Question: at which pressure does the volume per atom of TaNb3N4 (C2/m) reach 11.064 Å³, within 0.020 Å³? Calculations with MACE-MPA-0 in MACE are used to answer it. Runs are available only at 0, 2.5, 5 and 10 GPa.

First, at 10 GPa: 10.790 Å³. The value so far is too low. Since pressure lowers the volume per atom, the next run moves to 5 GPa, which gives 10.968 Å³. From the last two points, a linear estimate places the target at about 2.3 GPa. The run at 2.5 GPa, the closest setting, returns 11.063 Å³. That is within tolerance of the target, so the search stops here.